**Searching crystals that contain lanthanum for a given density of states near the Fermi level**

To find which of 9 crystals that contain lanthanum reaches a density of states near the Fermi level of 0.76 states/eV per atom (within 0.02 states/eV per atom), I ran RPBE in VASP on one candidate after another. All geometries had been relaxed with PBE before I ran these calculations.

The mean atomic mass is already known for every candidate, as listed below.

```
candidate                  mean atomic mass (u)
LaFeO3 (cubic perovskite)                  48.6
LaPb3 (Cu3Au type)                        190.1
LaNiBN (P4/nmm)                            55.6
LaCoO3 (R-3c)                              49.2
LaNiO3 (R-3c)                              49.1
NaLaRu2O6 (I-42m)                          46.0
LaNiSi (I4_1md)                            75.2
LaMnO3 (cubic perovskite)                  48.4
LaFeO3 (R-3c)                              48.6
```

Among crystals that contain lanthanum, a higher mean atomic mass has mostly gone with a higher density of states near the Fermi level in earlier results. I relied on that when picking candidates.

1. The first candidate is LaFeO3 (cubic perovskite), and its density of states near the Fermi level comes out as 0.47 states/eV per atom.
2. To bring the value up, LaNiSi is chosen for its higher mean atomic mass (75.2 u). Result: 0.77 states/eV per atom.

That matches 0.76 states/eV per atom, so this is the crystal I was after, found in two runs.